The question is at which pressure the volume per atom of Nb2VN3 (P-6m2) reaches 9.900 Å³, within 0.030 Å³. Calculations with PET-OMAD-S in UPET answer it. Only the settings 0, 4, 8 and 16 GPa are available for runs.

The first setting is 0 GPa. It yields 9.955 Å³.

The last result was too high. It follows from physics that pressure lowers the volume per atom. The search accordingly proceeds to 4 GPa. The run gives 9.827 Å³. The search ends without a match. The target, 9.900 Å³, falls between the results for 0 GPa and 4 GPa. These two settings are adjacent. Neither lies within the tolerance. The best result is 9.955 Å³, obtained with 0 GPa. Interpolating linearly gives about 1.7 GPa.